We are looking for a crystal with a lattice parameter a of 7.6570 Å, give or take 0.0300 Å, among 13 crystals of space group Fm-3m that contain oxygen. Each candidate is calculated in turn with PBE, using Quantum ESPRESSO. The mean atomic mass is available for all the candidates, as follows.

```
candidate  mean atomic mass (u)
MnPd6O8                   54.76
Y2AlRuO6                  40.19
Ba2YNbO6                  55.25
NaPb2IO6                  66.03
Ca2TiMoO6                 32.00
Sr2HfGeO6                 52.24
La2VMnO6                  47.97
K2NbVO6                   31.80
Ba2ZrHfO6                 64.04
Ba2TiPbO6                 62.57
Ba2MgWO6                  57.88
Sr2MnFeO6                 38.20
Ba2CoMoO6                 52.55
```

Previous results suggest that, for crystals of space group Fm-3m that contain oxygen, the lattice parameter a is mostly larger where the mean atomic mass is higher. Candidates are picked with this in mind.

The calculation for La2VMnO6, the first candidate, gives 7.8384 Å. Too high. Moving to a lower mean atomic mass, we try Y2AlRuO6 (40.19 u), which gives 7.6364 Å. This is the crystal we were looking for, so the search stops here.